## Searching crystals of two elements for a target transverse speed of sound

Using PBE in VASP, candidates from 15 crystals of two elements are calculated one after the other until one has a transverse speed of sound within 0.10 km/s of 1.77 km/s.

Previous calculations give these mean nearest-neighbour distances for the candidates.

| candidate | mean nearest-neighbour distance (Å) |
|---|---|
| YN (rock salt) | 2.452 |
| WS3 (P6/mmm) | 2.346 |
| Al3Rh (Cu3Au type) | 2.739 |
| SrSi2 (P4_332) | 2.692 |
| TaIr3 (Cu3Au type) | 2.775 |
| BaBr2 (fluorite) | 3.361 |
| TlBi2 (P6/mmm) | 3.357 |
| AlAs (zinc blende) | 2.482 |
| SrCl2 (Pnnm) | 2.920 |
| CuCl (wurtzite) | 2.332 |
| Si7Ge (P-4m2) | 2.376 |
| Co3Rh (Cu3Au type) | 2.562 |
| LiCl (rock salt) | 2.572 |
| NdS (rock salt) | 2.891 |
| YTl3 (Cu3Au type) | 3.379 |

Earlier results for crystals of two elements show that those with a larger mean nearest-neighbour distance mostly have a lower transverse speed of sound. This guides the choice among the candidates. First candidate: Si7Ge, with a transverse speed of sound of 4.77 km/s. Too high. Next is TlBi2, which has a larger mean nearest-neighbour distance (3.357 Å), giving 1.11 km/s. The result lies below the target, so the search moves to a smaller mean nearest-neighbour distance. SrCl2, at 2.920 Å, gives 1.76 km/s. Close enough to 1.77 km/s. This crystal is the one, found after three runs.